**Adjusting biaxial strain in the (001) plane to reach a target net spin moment per atom in CoAs (Pnma)**

For CoAs (Pnma), the biaxial strain in the (001) plane is varied until the net spin moment per atom comes to 0.09 μB within 0.01 μB, with each run calculated by PBE in VASP 6.6.1. For now, the runs are limited to the settings -3, -1.5, 0, +1.5 and +3 %.

The search begins at 0 %, which gives 0.13 μB. Since the value is too high and a single run gives no direction, +3 % is tried next, with a result of 0.03 μB.

Using a straight line through the two latest results gives about +1.2 %, and the run at +1.5 %, the nearest setting, gives 0.09 μB. Here the result falls within the tolerance around the target 0.09 μB, and the search ends.